To identify which of 11 crystals of three elements has a transverse speed of sound of 2.706 km/s within 0.060 km/s, we calculate the candidates one at a time with PET-OMat-S in UPET.

The following table gives the mean nearest-neighbour distance of each candidate as obtained in earlier calculations.

| candidate | mean nearest-neighbour distance (Å) |
|---|---|
| Ti3PtSi4 (Pm) | 2.4716 |
| LaPd2Si3 (P6/mmm) | 2.6866 |
| MnFeP (P-62m) | 2.2910 |
| Ti2Al2Cu (R3m) | 2.7172 |
| Ru3OsSb8 (C2/m) | 2.6538 |
| Zr2TiN3 (P2/m) | 2.2106 |
| Ge12SnC3 (Pm) | 2.1896 |
| NiPtW2 (Pmmm) | 2.6263 |
| CoCuSn4 (P4/mmm) | 2.7240 |
| Ni2PdPt (I4/mmm) | 2.6315 |
| FeNiIr2 (P-6m2) | 2.5593 |

The choice follows a trend from earlier results for crystals of three elements: those with a larger mean nearest-neighbour distance mostly show a lower transverse speed of sound.

The first candidate, NiPtW2, gives 2.217 km/s. This is too low, so we turn to a crystal with a smaller mean nearest-neighbour distance: Ti3PtSi4, with 2.4716 Å, gives 2.950 km/s. The straight line through the last two results meets the target at a mean nearest-neighbour distance of about 2.5231 Å, so FeNiIr2, with 2.5593 Å, comes next. It gives 2.732 km/s. This crystal is the one sought, and the search ends.